# Screening crystals that contain ruthenium by elastic constant C12

We have 9 crystals that contain ruthenium. We want one whose elastic constant C12 is 291 GPa, give or take 5 GPa. Candidates are calculated one by one with MACE-MPA-0 in MACE. The table shows the formation energy for every candidate, taken from earlier calculations.

```json
[
  {"candidate": "AlRu3 (Fm-3m)", "formation energy (eV/atom)": -0.044},
  {"candidate": "Al2CoRu (P4mm)", "formation energy (eV/atom)": -0.628},
  {"candidate": "Al3NiRhRu (P4mm)", "formation energy (eV/atom)": -0.824},
  {"candidate": "Ru6WMo (P-6m2)", "formation energy (eV/atom)": -0.068},
  {"candidate": "Ru4Si3C (R3)", "formation energy (eV/atom)": -0.229},
  {"candidate": "RuMoN2 (R-3m)", "formation energy (eV/atom)": 0.266},
  {"candidate": "Al2CuRu3 (P4/mmm)", "formation energy (eV/atom)": -0.279},
  {"candidate": "CoPtRuSi6 (I4mm)", "formation energy (eV/atom)": -0.409},
  {"candidate": "Hf2NiRu (P4/mmm)", "formation energy (eV/atom)": -0.600}
]
```

We use a rule from earlier results for crystals that contain ruthenium. A higher formation energy usually comes with a higher elastic constant C12. This guides the choice.

First up is Al3NiRhRu, with a result of 126 GPa. A higher formation energy should bring the value up. So we try AlRu3, at -0.044 eV/atom. The result is 293 GPa. So this crystal is the one sought. We stop here.